The question to be answered is which of 10 crystals of space group P3m1 has a Young's modulus of 70 GPa, within 10 GPa. The Young's modulus is calculated for one candidate at a time with PBEsol in VASP 6.6.1.

The table below lists the volume per atom of the candidates, taken from earlier calculations.

| candidate | volume per atom (Å³) |
|---|---|
| Al3GaIn2Sb6 | 30.92 |
| CuAg | 14.20 |
| In3P2N | 21.90 |
| Cd3Hg3Se5S | 28.06 |
| MgZn8CdO10 | 12.25 |
| Si2Sn | 24.52 |
| SrGaGeH | 18.58 |
| Zn4TeSeS2 | 22.11 |
| B8P7N | 10.79 |
| ZrNbCN | 11.51 |

Among crystals of space group P3m1, a larger volume per atom has mostly been found to go with a lower Young's modulus. The choice of candidates is guided accordingly. The first candidate is In3P2N, and its Young's modulus is found to be 82 GPa. Since the result exceeds the target, the next candidate should have a larger volume per atom. Zn4TeSeS2 is chosen (22.11 Å³), and 75 GPa is obtained. The crystal sought has thus been found, after two runs.